## Surface energy among films that contain cadmium

Among 13 films that contain cadmium, which one has a surface energy of 0.47 J/m², within 0.01 J/m²? Calculations with PET-OMat-S+D3(BJ) in UPET 0.3.1 check one candidate at a time.

The table below gives the mean nearest-neighbour distance for each candidate. The values come from earlier calculations.

| candidate | crystal structure | film | mean nearest-neighbour distance (Å) |
|---|---|---|---|
| MgCd4TeS4(100) | I-4m2 | 8.6 Å | 2.5060 |
| ZnCd2SeS2(100) | Imm2 | 4.1 Å | 2.3662 |
| Cd4HgS5(11-20) | R3m | 8.4 Å | 2.4918 |
| CdS(11-20) | wurtzite | 4.1 Å | 2.4804 |
| CdHgS2(100) | Pca2_1 | 7.2 Å | 2.4730 |
| CdSnO3(11-20) | R-3 | 5.5 Å | 2.0717 |
| Cd3TeSeS(11-20) | P3m1 | 8.7 Å | 2.5964 |
| ZnCd3Te2Se2(11-20) | P3m1 | 11.1 Å | 2.6243 |
| Cd5Te2Se3(100) | Imm2 | 4.5 Å | 2.6401 |
| CdSiBi2(110) | I-42d | 11.5 Å | 2.7366 |
| ZnCdSe2(010) | Pmc2_1 | 7.2 Å | 2.5056 |
| CdHg2Te3(010) | Imm2 | 13.8 Å | 2.7965 |
| CdTe(10-10) | wurtzite | 4.0 Å | 2.7834 |

For films that contain cadmium, those with a larger mean nearest-neighbour distance mostly have a lower surface energy. This guides the choice. Start with CdHgS2(100). The result is 0.39 J/m². Below the target. The next candidate, ZnCd2SeS2(100), has a smaller mean nearest-neighbour distance of 2.3662 Å. It gives 0.46 J/m². The result meets 0.47 J/m². This is the crystal we sought, found after two runs.